We look for the strain along [001] under uniaxial stress at which Sr2ZrSnO6 (I4/m) has a volume per atom of 14.14 Å³, within 0.01 Å³, and run MACE-MPA-0 calculations in MACE 0.3.16 to find it. The data set contains runs at -1.6, -0.8, 0, +0.8 and +1.6 % only.

At 0 %, the first calculation yields 14.04 Å³. The current value is too low, and stretching a crystal usually gives it more volume. The search therefore continues with +1.6 %, where it finds 14.13 Å³. This value falls within the tolerance of the target, so the search ends here after two runs.